Which of 9 crystals that contain iron has a minimum direct gap of 1.27 eV, within 0.04 eV? We calculate the minimum direct gap one candidate at a time with PBE in SIESTA 5.4.2.

We already have the mean nearest-neighbour distance of every candidate from earlier calculations. The table shows them.

```json
[
  {"candidate": "Mg2FeH6 (Fm-3m)", "mean nearest-neighbour distance (Å)": 1.717},
  {"candidate": "Ca2FeH6 (Fm-3m)", "mean nearest-neighbour distance (Å)": 1.798},
  {"candidate": "CaMgFeH6 (F-43m)", "mean nearest-neighbour distance (Å)": 1.761},
  {"candidate": "MgFePbH6 (F-43m)", "mean nearest-neighbour distance (Å)": 1.797},
  {"candidate": "FeF2 (P4_2/mnm)", "mean nearest-neighbour distance (Å)": 2.000},
  {"candidate": "BaZnFeH6 (F-43m)", "mean nearest-neighbour distance (Å)": 1.814},
  {"candidate": "Sr2FeH6 (Fm-3m)", "mean nearest-neighbour distance (Å)": 1.847},
  {"candidate": "FeP2 (Pnnm)", "mean nearest-neighbour distance (Å)": 2.241},
  {"candidate": "BaSrFeH6 (F-43m)", "mean nearest-neighbour distance (Å)": 1.872}
]
```

We use a trend from earlier results for crystals that contain iron: where the mean nearest-neighbour distance is larger, the minimum direct gap is mostly smaller.

The search begins with CaMgFeH6. The result is 1.56 eV. Above target. Sr2FeH6 has a larger mean nearest-neighbour distance, 1.847 Å, and gives 1.27 eV. This crystal is the one we were looking for.